The question for ZrTi4N5 (Immm) is at which pressure its lattice parameter b reaches 4.292 Å, within 0.001 Å. We answer it with AM05 calculations in SIESTA 5.4.2. Runs exist for 0, 1.5, 3 and 6 GPa and for no other settings, so the question has to be answered on this grid.

Our first run is at 0 GPa. It gives 4.299 Å. As pressure usually shortens the lattice parameters, and the present value is too high, the search moves towards 1.5 GPa. With this setting we obtain 4.292 Å. With this value inside the tolerance, the search is complete after two runs.